# Maximum gap near the Fermi level across antimony-doped crystals

Which of 11 antimony-doped crystals has a maximum gap near the Fermi level of 0.489 eV, within 0.080 eV? Candidates are calculated one at a time with HSE06 in the unnamed code. The table below collects the distance to the site's neighbours of each candidate, known from previous calculations.

```
candidate  crystal structure                      defect  mean distance to neighbours (Å)
Bi2SeO2               I4/mmm  Sb-doped, cell of 45 atoms                            2.101
ZnS                   P6_3mc  Sb-doped, cell of 36 atoms                            2.760
Ta2O5                   C2/c  Sb-doped, cell of 28 atoms                            1.981
SiS2                   I-42d  Sb-doped, cell of 24 atoms                            2.494
SnPb3Se4              Pmn2_1  Sb-doped, cell of 32 atoms                            3.017
Cu3AsS4               Pmn2_1  Sb-doped, cell of 32 atoms                            2.531
Mg2PN3                Cmc2_1  Sb-doped, cell of 48 atoms                            2.401
Mg2ZnSe2S             Cmc2_1  Sb-doped, cell of 48 atoms                            2.751
BeO                 P4_2/mnm  Sb-doped, cell of 64 atoms                            2.179
Zn2PN3                Cmc2_1  Sb-doped, cell of 36 atoms                            2.306
GaN                 wurtzite  Sb-doped, cell of 36 atoms                            2.250
```

Earlier results for antimony-doped crystals show that those with a larger distance to the site's neighbours mostly have a smaller maximum gap near the Fermi level. This guides the choice among the candidates. The search starts with Sb-doped Ta2O5, whose maximum gap near the Fermi level comes out at 4.578 eV. Above target, so the next pick is Sb-doped SnPb3Se4, whose distance to the site's neighbours, 3.017 Å, is larger. Result: 0.280 eV. With the value too low, Sb-doped ZnS comes next for its smaller distance to the site's neighbours of 2.760 Å, and it gives 1.364 eV. Ending the search at this point. The runs made so far, read together with the search rule, place the distance to the site's neighbours of the wanted crystal between 2.760 Å and 3.017 Å. No candidate left untried has a distance to the site's neighbours in that interval. The nearest we came was Sb-doped SnPb3Se4's value of 0.280 eV.